I looked for a density of states near the Fermi level of 0.441 states/eV per atom, within 0.010 states/eV per atom, among 8 films with (010) faces. Each candidate was calculated in turn, using PBEsol in GPAW 26.7.0.

Earlier calculations give the mean nearest-neighbour distance for each candidate:

```
candidate      crystal structure    film  mean nearest-neighbour distance (Å)
NbW3(010)                   Cmmm   9.0 Å                                 2.69
SiGeC(010)                  Imm2   6.9 Å                                 2.00
TaWC2(010)                  C2/m   7.8 Å                                 2.10
TiTaSi4(010)                P2/c   8.6 Å                                 2.54
MgScGe2(010)                Amm2   4.0 Å                                 2.63
WMoSi3Ge(010)               Amm2   6.9 Å                                 2.54
InCoAuBi(010)             Pmn2_1   7.1 Å                                 2.62
Ga(010)                     Cmce  19.1 Å                                 2.57
```

Among films with (010) faces, a larger mean nearest-neighbour distance mostly goes with a higher density of states near the Fermi level. That guides the choice here.

InCoAuBi(010) came first, with a result of 0.875 states/eV per atom.

The value was too high, so the next candidate needed a smaller mean nearest-neighbour distance. TaWC2(010) has 2.10 Å. Its result was 0.448 states/eV per atom.

That matches 0.441 states/eV per atom within the tolerance. This is the one. It took two runs.